The aim is to find the pressure at which AlBN2 (Pmmn) has a band gap of 3.164 eV, within 0.030 eV. Each run is a PBEsol calculation in Quantum ESPRESSO. The structures used here come from an earlier relaxation with rev-vdW-DF2. Only the settings 0, 1.5, 3 and 6 GPa are available for runs.

The search begins at 0 GPa, which gives 3.288 eV. The value from the first run, taken at a range limit, exceeds the target. The search continues on the one open side with 1.5 GPa, which gives 3.261 eV.

A straight line through the last two runs reaches the target at about 6.9 GPa. The nearest available setting is 6 GPa, which gives 3.062 eV. From the last two runs, a linear estimate gives roughly 3.7 GPa. The closest setting that can be used is 3 GPa. It yields 3.236 eV. Result: no setting within tolerance. Best available is 3 GPa at 3.236 eV. The target of 3.164 eV falls between 3 GPa and 6 GPa, and a linear fit between them gives about 4.2 GPa.